## Finding the biaxial strain in the (0001) plane at which Ga2TeSe (P6_3mc) has a desired band gap

The aim was to find the biaxial strain in the (0001) plane at which Ga2TeSe (P6_3mc) attained a band gap of 0.203 eV within 0.010 eV. Calculations were performed with LDA in GPAW 26.7.0. Only the settings -3, -1.5, 0 and +1.5 % were available for the calculations.

We started at 0 % and obtained 0.297 eV. The result exceeded the target. Since one run could not indicate the direction, a further run followed at -1.5 %, which gave 0.406 eV.

A straight line through the last two runs reached the target at about +1.3 %. The nearest available setting, +1.5 %, gave 0.200 eV. The target was met at +1.5 %, with 0.200 eV, after three runs.